This part concerns Te (R-3). Using r2SCAN calculations in VASP, I search for the pressure at which its mean nearest-neighbour distance is 2.862 Å, give or take 0.001 Å. I have set up calculations at 0, 0.5, 1 and 2 GPa only. Settings between these values are not possible.

My first calculation was at 0 GPa. The result is 2.842 Å. First run: extreme setting, value too low. Remaining settings lie on one side. Run at 0.5 GPa gives 2.855 Å. The linear estimate from the last two runs is about 0.77 GPa. At 1 GPa, the nearest setting I can use, the result is 2.862 Å. With that, the target of 2.862 Å is met within the tolerance, after three runs in total.